Screening of films with (010) faces that contain phosphorus by electron affinity

The question addressed was which of 12 films with (010) faces that contain phosphorus would have an electron affinity of 4.678 eV with a tolerance of 0.050 eV. Calculations with PBEsol in Quantum ESPRESSO 7.5 were performed on one candidate at a time. Previously calculated values of the band gap for the candidates were as follows.

```
candidate           crystal structure    film  band gap (eV)
Al2GaIn3As3P3(010)                 Cm  12.3 Å            1.1
Al3Ga2AsP4(010)                    Cm   3.9 Å            1.9
AlGaPN(010)                        Cm   7.0 Å            1.0
AlGa3As3P(010)                     Cm   6.0 Å            0.2
AlIn2P3(010)                     Imm2   6.1 Å            0.6
Al6SbAs3P2(010)                    Cm  12.1 Å            0.7
Ga4Sb2AsP(010)                     Cm  10.3 Å            0.6
Ga3AsPN(010)                       Cm   3.7 Å            2.0
Al2GaInP4(010)                     Cm   9.8 Å            1.0
Al2GaP3(010)                     Imm2   5.8 Å            0.5
Ga3InAs2P2(010)                    Cm   6.0 Å            0.3
AlGa2As2P(010)                   Imm2   5.9 Å            0.3
```

For films with (010) faces that contain phosphorus, previous results indicated that the band gap and the electron affinity mostly moved in opposite directions, those with a larger band gap having a smaller electron affinity. This informed the selection.

1. The search began with Al2GaIn3As3P3(010), which gave an electron affinity of 4.146 eV.
2. Being too low, the result led to the choice of Al2GaP3(010), a crystal with a smaller band gap of 0.5 eV, which yielded 5.089 eV.
3. A linear estimate based on the last two results gave a band gap of about 0.8 eV. The candidate Al6SbAs3P2(010), with 0.7 eV, was closest and resulted in 4.482 eV.
4. To raise the result, a candidate with a smaller band gap was selected, namely AlIn2P3(010) (0.6 eV). It gave 4.678 eV.

The target was met by AlIn2P3(010), with a value of 4.678 eV, after four runs.